Using PBE in GPAW, the thickness of a film with (001) faces was adjusted from run to run to bring the mean nearest-neighbour distance of Mg (fcc) to 3.123 Å, within 0.003 Å. The available settings are limited to 6.8, 11.3, 15.8 and 20.3 Å.

The search begins at 11.3 Å, which yields 3.150 Å. This is too high, and a single run does not show which direction to take, so a second run is made at 15.8 Å. It gives 3.170 Å. As the step went in the wrong direction, 6.8 Å is tried instead, with a result of 3.122 Å. The result falls within the tolerance, which completes the search.